The biaxial strain in the (001) plane at which the in-plane stress of TiTaSi4 (P2_1/m) reaches 1.97 GPa, within 0.30 GPa, is determined from LDA calculations performed with VASP 6.6.1. Runs could be performed at -1, -0.5, +0.5 and +1 % only.

The first run, at +0.5 %, gives 1.45 GPa. Because more stretching needs more tensile stress and the current value was too low, +1 % was chosen for the next run, giving 2.88 GPa. No setting meets the tolerance. The neighbouring settings +0.5 % and +1 % give results either side of the target of 1.97 GPa, but neither lies close enough. The nearer is +0.5 %, with 1.45 GPa, and a straight line between the two results reaches 1.97 GPa at about +0.68 %.